We look for an effective electron mass of 0.28 mₑ, within 0.03 mₑ, among 10 crystals that contain aluminium. Each candidate is calculated separately. The method is mBJ, the program VASP 6.6.1. We did not relax the structures again. They had been relaxed with r2SCAN before.

Earlier calculations give the band gap of each candidate. The table below lists them.

```
candidate     structure  band gap (eV)
LaAl2Bi5O12          Cm          3.583
Al2BN3           P6_3mc          5.593
La2Y2Al2O9         P3m1          3.325
Al2Ga2SbAs2P       Aem2          1.432
Al4PN3               Pm          1.504
Sc2AlInO6         P-6m2          4.269
Al2SbAs           P-4m2          1.391
La2ScAlO6         P-6m2          4.445
LuAlGa2O6            Cm          4.428
Al2PN               R3m          0.394
```

The band gap helps us here. In earlier results for crystals that contain aluminium, crystals with a larger band gap mostly also had a larger effective electron mass.

Our first choice is Al2SbAs. The calculated effective electron mass is 0.22 mₑ. This is too low. So we pick a crystal with a larger band gap: Al4PN3, with 1.504 eV. It gives 0.30 mₑ. The result is close enough to 0.28 mₑ, and the search stops here.